For Ir (fcc) we ask which pressure gives a density of 23.28 g/cm³ within 0.09 g/cm³. The answer comes from a series of PBE calculations carried out in the unnamed code. Our choice is restricted to -2, -1, 0, 0.9, 2.1, 4.5, 9, 15, 22.5 and 30 GPa, because these are the only settings at which a run can be done.

At 0 GPa, the starting point, the result is 22.01 g/cm³. At this point the value is too low. Recall that pressure raises the density. Following this, we move to 9 GPa, which gives 22.56 g/cm³. Drawing a straight line through the last two points, we expect the target at about 20.78 GPa. At 22.5 GPa, the nearest setting we can use, the result is 23.28 g/cm³. With this, we are within the tolerance of the target, and no further runs are needed.

The table below lists every run described above, in the order in which it was made.

| pressure (GPa) | density (g/cm³) |
|---|---|
| 0 | 22.01 |
| 9 | 22.56 |
| 22.5 | 23.28 |